Tuning the mean nearest-neighbour distance of GaSb (zinc blende) by share of Sb replaced by P

Aim: to find the share of Sb replaced by P at which the mean nearest-neighbour distance of GaSb (zinc blende) reaches 2.380 Å, within 0.010 Å. Method: PET-OMAD-S calculations in UPET. The protocol allows calculations at 0, 25, 50, 75 and 100 % and at no intermediate or further settings.

Starting at 75 %, the calculation yields 2.409 Å. Too high. To learn which direction lowers it, the next run is at 100 %, which gives 2.355 Å. At this point the search stops without success. The results for the adjacent settings 75 % and 100 % lie on either side of the target of 2.380 Å, but neither is within the tolerance. Setting 100 % is the closer, with 2.355 Å. Drawing a straight line between the two results gives about 88 % for the target.